A worked example: pressure and the band gap of LaAgSeO (I4_1md)

For LaAgSeO (I4_1md), we look for the pressure that gives a band gap of 0.494 eV (within 0.010 eV). Calculations with PBEsol in Quantum ESPRESSO 7.5 will tell us. Runs are possible at 0, 2, 4 and 6 GPa, and at no other setting.

The first run is at 0 GPa. It gives 0.645 eV. The first run sat at the edge of the available settings. Its result was too high, so every remaining candidate lies on one side. We try 4 GPa and get 0.493 eV. That is within the tolerance, so the search ends. An interpolation between runs puts exactly 0.494 eV at roughly 3.97 GPa.